Goal: find the biaxial strain in the (0001) plane at which the in-plane stress of Zr2Hf3Se7S3 (P3m1) reaches 1.022 GPa, within 0.200 GPa. We run rVV10 calculations in the unnamed code. The only settings we can calculate are -1.5, -0.75, +0.75 and +1.5 %.

The run at −0.75 % gives −1.033 GPa.
The value so far is too low. Since more stretching needs more tensile stress, the next run moves to +1.5 %, which gives 1.958 GPa.
The linear estimate from the last two runs points to +0.80 %. We run at +0.75 %, the closest setting we have, and get 1.017 GPa.
The value is close enough to 1.022 GPa, so the search closes after three runs.

Here are the runs from this entry, in the order they ran.

| strain (%) | in-plane stress (GPa) |
|---|---|
| −0.75 | −1.033 |
| 1.5 | 1.958 |
| 0.75 | 1.017 |